Screening crystals of space group R3m that contain oxygen for a target density

To find which of 9 crystals of space group R3m that contain oxygen reaches a density of 5.473 g/cm³ (within 0.200 g/cm³), candidates were run one by one with PBEsol in Quantum ESPRESSO 7.5. Listed below is the mean atomic mass of each candidate, known in advance.

| candidate | mean atomic mass (u) |
|---|---|
| KClO3 | 24.51 |
| YAgSeO | 72.94 |
| MgZnAl3GaO8 | 26.31 |
| LiFeNi3AgO8 | 33.91 |
| LiHg5O3F5 | 82.35 |
| Al4Cd2S7O | 40.94 |
| Sc2Cd3O6 | 47.56 |
| HfSnNO | 81.80 |
| Sr3VPO8 | 36.37 |

Earlier results for crystals of space group R3m that contain oxygen show that those with a higher mean atomic mass mostly have a higher density. This guides the choice of candidates.

LiHg5O3F5 was calculated first and gives 8.582 g/cm³. Next, Sc2Cd3O6, picked for its lower mean atomic mass of 47.56 u because the last value was too high. It returns 5.569 g/cm³. Since this crystal fits, the search stops after two runs.